At which biaxial strain in the (0001) plane does the effective electron mass of MoSe2 (P6_3/mmc) come to 0.473 mₑ, to within 0.007 mₑ? This question is addressed through PBE+D3(BJ) calculations carried out in VASP. Calculations can be carried out only at the following settings: -3, -2, -1 and 0 %.

The initial run was made at 0 % and produced 0.520 mₑ.
The first run used the setting at one end of the range, and its value came out too high. That leaves only the settings on one side, so -2 % is tried next. It gives 0.452 mₑ.
A straight line through the last two runs reaches the target at about -1.4 %. The nearest available setting is -1 %, which gave 0.485 mₑ.
The available settings do not permit a result within the tolerance. The results for -2 % and -1 %, which are adjacent, bracket the target of 0.473 mₑ without either falling inside the tolerance. The setting -1 % comes nearest, with 0.485 mₑ, and linear interpolation gives an estimate of about -1.4 % for the target.

For reference, all runs reported so far are summarised in the table below, in order of execution.

```
strain (%),electron mass (mₑ)
0,0.520
-2,0.452
-1,0.485
```